The biaxial strain in the (0001) plane is sought at which the volume per atom of CdPbTeSe (R3m) reaches 28.78 Å³, within 0.02 Å³. This is answered by calculations with PBE in GPAW. The runs are limited to -1.5, -1, -0.5 and 0 %.

The starting point is 0 %. There, 29.05 Å³ is found.

-0.5 % is chosen next. The reason is that the current value is too high and stretching a crystal usually gives it more volume. The run at -0.5 % gives 28.92 Å³.

The last two runs are joined by a straight line. It meets the target at about -1.04 %. At -1 %, the nearest setting, 28.78 Å³ is found.

The tolerance is met, so no further runs are needed.